Setting the density of K2PtBr4 (P4/mmm) by adjusting the biaxial strain in the (001) plane

This page records a search for the biaxial strain in the (001) plane at which the density of K2PtBr4 (P4/mmm) comes to 3.909 g/cm³, with a tolerance of 0.009 g/cm³. All runs use PBE in GPAW. The set of possible runs is fixed: 0, +0.8, +1.6 and +2.4 %.

The search begins with a run at 0 %, giving 3.935 g/cm³. The current value is too high. It is known that stretching a crystal usually lowers its density, so +0.8 % is the sensible next step. The run at +0.8 % gives 3.890 g/cm³. The search ends without a match. 0 % and +0.8 % are adjacent settings whose results bracket 3.909 g/cm³, yet both fall outside the tolerance. +0.8 % comes closest, giving 3.890 g/cm³. Interpolating linearly between them puts the target at roughly +0.46 %.